Calculations with G0W0@PBE in VASP seek the biaxial strain in the (0001) plane at which the band gap of GaN (wurtzite) equals 2.925 eV, within 0.020 eV. All structures were first relaxed with PBE. The values were then calculated on these structures. Calculations are available only at -1.5, -0.75, 0, +0.75 and +1.5 %.

At 0 %, the first result is 2.826 eV.

This falls short of the target. A second run is needed to find the direction. At -0.75 %, the value is 2.884 eV.

By a linear estimate, the target lies at about -1.28 %. The run is made at -1.5 %, the nearest possible setting. It yields 2.925 eV.

This is within the tolerance, and the search ended.